### A screen of crystals of three elements for a chosen volume per atom

The task was to find a crystal with a volume per atom of 13.685 Å³, within 0.600 Å³, among 13 crystals of three elements. Calculations used PBEsol in VASP, one crystal after another. Each candidate came with a known mean atomic mass, shown below.

```
candidate,mean atomic mass (u)
Mo2Si3C5 (P3m1),33.6
Mn2TlS2 (I4/mmm),75.7
NaAsTe2 (P4/mbm),88.3
HfTi3Se8 (C2/m),79.5
ZrTiAs2 (P-6m2),72.2
Mn2CdCo (F-43m),70.3
Sc2GaN3 (C2/m),33.6
RuSnS4 (Cmmm),58.0
Co3PtGe4 (Pm),82.8
SiPbO3 (cubic perovskite),56.7
CoNi2W (Pmmm),90.0
AlGa3H12 (R-3m),15.5
PrSbTe (P4/nmm),130.1
```

For crystals of three elements, earlier data linked mean atomic mass and volume per atom. A higher mean atomic mass mostly came with a larger volume per atom. That guided which candidate we tried. First came Mn2TlS2. Its volume per atom was 17.192 Å³. This was too high. We picked SiPbO3, with a lower mean atomic mass of 56.7 u. The result was 10.184 Å³. The linear estimate gave a mean atomic mass of about 66.2 u. Mn2CdCo, at 70.3 u, was the nearest candidate left. Its result was 13.525 Å³. This was the crystal we were looking for. The search stopped.